The question addressed here is at which pressure the Fermi velocity of InTe (rock salt) reaches 10.424 ×10⁵ m/s, within 0.090 ×10⁵ m/s. It is answered by PW91 calculations in Quantum ESPRESSO 7.5. Calculations can be carried out only at 0, 2, 4, 6 and 8 GPa.

Starting at 0 GPa, the calculation returns 9.318 ×10⁵ m/s. The search began at an extreme of the available settings. The value obtained there was too low, which leaves only settings on one side. Of these, 2 GPa is taken next and gives 9.898 ×10⁵ m/s.

A straight line through the last two runs reaches the target at about 3.8 GPa. The nearest available setting, 4 GPa, gives 10.377 ×10⁵ m/s. This value meets the target of 10.424 ×10⁵ m/s within the tolerance, and no further run is needed.